# Finding the strain along [010] under uniaxial stress at which ScAl2InN4 (Pm) reaches a given volume per atom

The problem is to find the strain along [010] under uniaxial stress at which the volume per atom of ScAl2InN4 (Pm) reaches 12.766 Å³, within 0.010 Å³. Calculations with PBE in VASP are used to answer it. The search is restricted to the settings at which runs can be performed, namely 0, +1.2, +2.4 and +3.6 %.

Starting at +3.6 %, we obtain 12.913 Å³. Because stretching a crystal usually gives it more volume, a result that is too high tells us on which side of the current setting to look. The next run uses +2.4 % and yields 12.860 Å³. A linear estimate from the last two results places the target near +0.3 %. We therefore run at 0 %, the nearest setting available, and obtain 12.737 Å³. The target lies between the results at 0 % and +2.4 %. We therefore try +1.2 %, which lies between them, and obtain 12.801 Å³. The search ends without a suitable setting. The results for 0 % and +1.2 %, which are adjacent settings, lie on either side of 12.766 Å³, yet neither is within the tolerance. Of the two, 0 % comes closest, giving 12.737 Å³. Interpolating linearly between them, one would reach the target at about +0.5 %.